At which share of Cu replaced by V does the distance to the site's neighbours of Cu (fcc) come to 2.559 Å, within 0.002 Å? The search answers this with PBEsol calculations in VASP 6.6.1. Calculations are available only at 0, 3.7, 6.25 and 12.5 %.

A first calculation at 0 % yields 2.522 Å. The first run used an extreme setting. Its value was too low. Only settings on one side remain. The next run uses 3.7 %. It gives 2.544 Å. The straight line through the last two points gives 6.2 %. The nearest possible setting is 6.25 %. There the value is 2.550 Å. A linear estimate gives about 10.1 %. The run is made at 12.5 %, as close as the settings allow. The result is 2.558 Å. The target of 2.559 Å is reached within the tolerance. The search ends after four runs.

The runs described above are listed below in the order in which they were made.

| share replaced (%) | mean distance to neighbours (Å) |
|---|---|
| 0 | 2.522 |
| 3.7 | 2.544 |
| 6.25 | 2.550 |
| 12.5 | 2.558 |